## Pressure as a handle on the lattice parameter a of Lu (hcp)

Let's find, for Lu (hcp), the pressure at which the lattice parameter a is 3.41 Å, allowing 0.01 Å either way. The calculations are done with PBEsol in VASP 6.6.1. The runs available to us cover 0, 2, 4 and 6 GPa, and nothing in between.

Our first run is at 4 GPa, and it returns 3.37 Å. So far the result is too low. We know that pressure usually shortens the lattice parameters. That points us to 0 GPa, which comes out at 3.45 Å. If the change were linear, the target would be at about 2.0 GPa. Nearest to that is 2 GPa, and the run there gives 3.41 Å. Close enough to 3.41 Å, and the search ends after three runs.

Here are all the runs from above, listed in the order they were done.

```
pressure (GPa)  a (Å)
4                3.37
0                3.45
2                3.41
```